For La2Ni7 (R-3m), the mean nearest-neighbour distance depends on the biaxial strain in the (0001) plane. This search finds the biaxial strain in the (0001) plane that gives a mean nearest-neighbour distance of 2.5302 Å, within 0.0007 Å. The calculations are done with PBEsol in VASP 6.6.1. The available settings are limited to -2, -1, 0, +1 and +2 %.

At +2 %, the first run gives 2.5323 Å.

The current value is too high. It is known that stretching a crystal usually moves its atoms apart. The search therefore moves to +1 %, which gives 2.5299 Å. The target of 2.5302 Å is reached within the tolerance. The search stops after two runs.